For SiSn2Pb (Pmm2), we look for the biaxial strain in the (001) plane at which the density comes to 5.957 g/cm³, allowing 0.006 g/cm³ either way. We use MACE-MPA-0 in MACE 0.3.16 for each calculation. Only the settings -1.5, -0.75, 0, +0.75 and +1.5 % can be used for the runs, so we have to pick from this list.

The first run, at 0 %, gives 6.012 g/cm³. So far the value is too high. Here some physics helps: stretching a crystal usually lowers its density. Following that, we try +0.75 % and get 5.983 g/cm³. A linear estimate based on the last two runs points to about +1.42 %. At +1.5 %, the nearest available setting, the result is 5.955 g/cm³. We have hit the target of 5.957 g/cm³ closely enough, so no more runs are needed. In total the search took three runs.